Which thickness of a film with (100) faces gives WMoSi4 (C2/m) a density of states near the Fermi level of 0.54 states/eV per atom, within 0.04 states/eV per atom? This is found by calculation, with PBEsol in CP2K 2026.2. Relaxation of the structures was done first, with PBE. No setting other than 3.9, 7.9, 11.8 and 15.7 Å can be run.

At 11.8 Å, the first calculation gives 0.43 states/eV per atom. That is too low, and one run does not show which way to go. A second run at 7.9 Å gives 0.56 states/eV per atom. This lies close enough to the target of 0.54 states/eV per atom, and the search stops after two runs.